## What pressure gives Bi2SbS3 (P-3m1) the density we want?

At which pressure does the density of Bi2SbS3 (P-3m1) reach 7.71 g/cm³, give or take 0.01 g/cm³? Calculations with LDA in VASP can answer that. Runs are possible at 0, 0.5, 1, 1.5 and 2 GPa, and at no other settings.

We start at 0 GPa and get 7.65 g/cm³. Physics gives a clear hint here, since pressure raises the density. As the value so far is too low, the next step is 1 GPa, which yields 7.77 g/cm³.

A straight line through the last two runs reaches the target at about 0.50 GPa. The nearest available setting is 0.5 GPa, which gives 7.71 g/cm³. That is within the tolerance, so the search ends here after three runs.